Target in-plane stress for BaCa2AsP (P4mm): a search over biaxial strain in the (100) plane

The question addressed is which biaxial strain in the (100) plane gives BaCa2AsP (P4mm) an in-plane stress of -0.53 GPa to within 0.09 GPa. The answer comes from a series of PBE calculations in VASP. Runs are possible only at the following settings: -1.6, -0.8, +0.8 and +1.6 %.

Starting at -1.6 %, the workflow obtains -0.98 GPa. The value obtained so far is too low. Because more stretching needs more tensile stress, the search moves to -0.8 %, which gives -0.48 GPa. Since the result falls inside the tolerance, the search is complete after two runs. The runs, when interpolated, put the setting for exactly -0.53 GPa at roughly -0.880 %.